# Setting the strain along [001] under uniaxial stress for a target mean nearest-neighbour distance in CuAg5Sn2 (Pm)

For CuAg5Sn2 (Pm), the goal is a mean nearest-neighbour distance of 2.8744 Å, with a tolerance of 0.0010 Å. The setting to vary is the strain along [001] under uniaxial stress, and each run is a PET-OMat-S calculation in UPET 0.3.1. The available runs cover -3.6, -2.4, -1.2 and 0 % and nothing in between.

The first run, at 0 %, gives 2.8980 Å. It is known that stretching a crystal usually moves its atoms apart. With the current value too high, the search moves to −1.2 % and obtains 2.8846 Å. A linear estimate from the last two results points to about −2.1 %. We run the nearest available setting, −2.4 %, and get 2.8837 Å. That step went the right way but not far enough, so the next run goes further, to −3.6 %. It gives 2.8749 Å. The value meets the target of 2.8744 Å within the tolerance. The search is complete after four runs.